# Searching crystals of space group P-6m2 for a given density

Which of 14 crystals of space group P-6m2 has a density of 6.764 g/cm³, within 0.300 g/cm³? I calculate the density with rev-vdW-DF2 in VASP, one candidate at a time.

For each candidate I already have the mean atomic mass, shown in the table below.

```
candidate  mean atomic mass (u)
ReMo3S8                   60.88
CoBN2                     24.44
TaWMo2Se8                 99.04
VMnBr2N2                  48.95
VWS4                      60.50
NbMoTe4                  116.54
BaSiN2                    48.36
Al2B2SbN3                 29.92
VMoSe2S2                  61.49
GaB3P2N2                  24.01
WSeO                      92.94
WMoBi2Br2                142.93
NbMo3Te8                 116.80
AlGa2BN4                  29.16
```

In earlier results for crystals of space group P-6m2, the mean atomic mass and the density mostly rise together: a higher mean atomic mass usually means a higher density. I let this guide the search.

I begin the search with AlGa2BN4 and obtain 3.414 g/cm³.

Since the value is too low, I move to WSeO, whose mean atomic mass is higher at 92.94 u. The result is 9.822 g/cm³.

I draw a straight line through the last two points and read off a mean atomic mass of about 62.50 u. Among those left, VMoSe2S2 (61.49 u) is nearest, and I get 5.468 g/cm³.

At this point I have to report that the search found nothing. From the rule I followed and the results collected, the mean atomic mass of the wanted crystal should lie between 61.49 u and 92.94 u. No candidate still on my list has a mean atomic mass in that range. For comparison, the closest result was VMoSe2S2's, 5.468 g/cm³.